Target: a mean nearest-neighbour distance of 2.4002 Å ± 0.0008 Å for AlGa3As3P (Amm2). Parameter varied: strain along [010] under uniaxial stress. Method: PET-OMAD-S, UPET 0.3.1. Only the settings -1.6, -0.8, 0, +0.8 and +1.6 % are available for the calculations.

The first run is made at 0 % and gives 2.4089 Å. At this stage the result is too high, and stretching a crystal usually moves its atoms apart. Setting -0.8 % is therefore run next. It gives 2.4047 Å.

The last two runs, joined by a straight line, place the target at about -1.66 %. At -1.6 %, the nearest setting available, the result is 2.4006 Å. With this result inside the tolerance, the search is concluded.